At what biaxial strain in the (001) plane does the band gap of SnPbSeS (Pm) reach 0.82 eV, within 0.03 eV? This is determined by calculations with G0W0@PBE in VASP. Structural relaxation had been carried out earlier with rev-vdW-DF2, not with the method of these calculations. The available settings are limited to -3, -2, -1 and 0 %, and no runs can be made at other values.

The initial run at -3 % gives a value of 0.28 eV. Since the first run was made at an extreme setting and returned a value that was too low, the search can continue in one direction only. The next run used -1 % and gave 0.75 eV. Moving in the same direction, the next run is made at 0 %, since the last step fell short. The result is 0.82 eV. This value meets the tolerance, and no further runs are needed.